At which strain along [100] under uniaxial stress does the mean nearest-neighbour distance of GaInAs2 (Cm) reach 2.5248 Å, within 0.0010 Å? Calculations with PBE in VASP 6.6.1 are used to find out. No setting other than -2.4, -1.2, 0, +1.2 and +2.4 % is available for a run.

At 0 %, the starting point, the result is 2.5366 Å. It is established that stretching a crystal usually moves its atoms apart. With the value so far too high, the search continues at -2.4 %. The result is 2.5242 Å. This meets the tolerance. The search is complete. An interpolation between the runs places the exact value of 2.5248 Å near -2.28 %.